The task is to find the pressure that brings the lattice parameter a of CrTeO6 (P4mm) to 5.08 Å, within 0.01 Å. Each run uses PBEsol in VASP. Only the settings 0, 5, 10 and 20 GPa are available for this search.

At 0 GPa, the first calculation gives 5.17 Å. The value so far is too high. Since pressure usually shortens the lattice parameters, the search moves to 5 GPa, which gives 5.12 Å. A straight line through the two latest results meets the target near 9.0 GPa. The closest available setting is 10 GPa, which gives 5.08 Å. This meets the target of 5.08 Å within the tolerance, so no further run follows.